To find the biaxial strain in the (001) plane that brings the minimum direct gap of LiInO2 (P4/nmm) to 1.26 eV (within 0.01 eV), a series of LDA calculations was run in FLEUR MaX-R8.1. Relaxation of the crystal structures had been carried out with PBE+D3(BJ) beforehand. Runs are available only at -1.5, -0.75, 0, +0.75 and +1.5 %.

Run 1 was made at 0 % and gave 1.21 eV.

Too low. With only one point the direction is unclear, so -1.5 % was tried next, giving 1.16 eV.

On a linear estimate the target lies at about +1.50 %. Running at the nearest available setting, +1.5 %, yields 1.26 eV.

The result meets the target (1.26 eV) within tolerance. Search complete.